## Finding the biaxial strain in the (010) plane at which ZrO2 (Pca2_1) reaches a given volume per atom

For ZrO2 (Pca2_1), the volume per atom depends on the biaxial strain in the (010) plane. The aim is a volume per atom of 10.983 Å³, within 0.050 Å³. We calculate it with r2SCAN in VASP 6.6.1. The choice of setting is limited. A run can be made at -3, -1.5, 0, +1.5 and +3 % only.

The first run, at +1.5 %, gives 11.636 Å³.

So far the result is too high. It is known that stretching a crystal usually gives it more volume. The search therefore moves to −1.5 %. The value there is 11.183 Å³.

A straight line through the two latest results suggests about −2.8 %. Since −3 % is the nearest setting, we run there. It gives 10.961 Å³.

The result is close enough to 10.983 Å³. The search is complete after three runs.